At which share of K replaced by Cs does the volume per atom of K6ZnSe4 (P6_3mc) reach 42.66 Å³, within 0.50 Å³? Calculations with PBE in VASP 6.6.1 answer this. Runs could be performed at 0, 25, 50, 83.3 and 100 % and at no other settings.

At 0 %, the first run yields 33.36 Å³. With the first run placed at the extreme end of the range and its result too low, the search could only move in one direction. 25 % was therefore tried next, giving 35.63 Å³. Although the last step moved in the right direction, it fell short, and a run further on at 50 % gives 37.76 Å³. Continuing in the same direction to 83.3 % gives 40.99 Å³, since the last step did not go far enough. The direction was right, the distance not. At 100 %, further along, the value is 42.44 Å³. Since this is within the tolerance of the target value, the search was complete after five runs.